Pressure as a route to a target density in Ta (bcc)

The question is at which pressure the density of Ta (bcc) reaches 17.899 g/cm³, within 0.060 g/cm³. Calculations with PBEsol in VASP answer it. Calculations are available only at 0, 4, 8, 12 and 16 GPa, so the answer must be chosen from these settings.

The first run, at 0 GPa, gives 16.982 g/cm³. The value so far is too low. Since pressure raises the density, the next run uses 4 GPa, which gives 17.306 g/cm³. A linear estimate from the last two results puts the target at about 11.3 GPa, so the run is made at 12 GPa, the closest setting available, and gives 17.911 g/cm³. With this result inside the tolerance, the search stops.